### Finding a target ionisation energy among films with (001) faces

Which of 8 films with (001) faces has an ionisation energy of 7.60 eV, within 0.07 eV? We calculate the ionisation energy for one candidate at a time, with PBE in VASP. The structures used here come from an earlier relaxation with LDA. We already have the band gap for all candidates from earlier calculations. They are listed below.

```
candidate     crystal structure                   film  band gap (eV)
NaF(001)              rock salt                  9.0 Å           5.81
AlGaO3(001)                C2/m                 11.0 Å           1.65
LiF(001)              rock salt                  9.8 Å           6.89
SiO2(001)              P4_12_12                  5.2 Å           3.44
TaNO(001)                P2_1/c                 10.1 Å           1.82
Ti3S2O4(001)                  –  9 Å, S at the surface           0.54
Sc2AlN3(001)               Cmcm                  8.7 Å           0.64
TiO2(001)                     –  9 Å, O at the surface           2.53
```

Earlier results for films with (001) faces show a pattern. Those with a larger band gap mostly have a higher ionisation energy. We use this to choose the next candidate.

The first candidate is TiO2(001). Its ionisation energy comes out as 6.31 eV. This lies below the target. So we move to a larger band gap. NaF(001) has 5.81 eV and gives 6.78 eV. The result is too low. A crystal with a larger band gap should help. We choose LiF(001), at 6.89 eV, and get 7.65 eV. With this crystal the search is complete.